To find the crystal among 11 crystals that contain bismuth whose effective hole mass is 0.30 mₑ, within 0.04 mₑ, the candidates were calculated one by one with FLEUR MaX-R8.1 at the PBE level. The geometries were not relaxed as part of these calculations, but had been relaxed beforehand with PBEsol.

The following table summarises the band gap of each candidate as known from earlier calculations.

```
candidate        structure  band gap (eV)
Ba3Bi2O6            I4/mmm           0.39
Li3Bi                Fm-3m           0.38
AlBiO3                R-3c           2.56
ZrCoBi        half-Heusler           1.02
LiBiO2            I4_1/amd           0.46
Cs2AgBiI4Br2        I4/mmm           0.80
CaMg2Bi2             P-3m1           0.57
TlBiI4                Cmmm           0.84
Mg3BiH3              Pm-3m           1.09
LuBi2ClO4           P4/mmm           1.26
LiBiO3                C2/m           1.16
```

The choice of candidates was guided by earlier results for crystals that contain bismuth, which show that those with a larger band gap mostly have a larger effective hole mass as well.

1. Starting with LiBiO2, the effective hole mass comes out as 0.16 mₑ.
2. This is too low, so the next candidate should have a larger band gap: CaMg2Bi2, with a band gap of 0.57 eV, which gives 0.10 mₑ.
3. This does not fit the rule of thumb, since the result for CaMg2Bi2 is further from the target, which means that more than the band gap is involved, and the search continues. Because the last result is too low, Cs2AgBiI4Br2 was taken next, as its band gap of 0.80 eV is larger, and the calculation gives 0.31 mₑ.

Finally, Cs2AgBiI4Br2 gives 0.31 mₑ, meeting the target of 0.30 mₑ after three runs.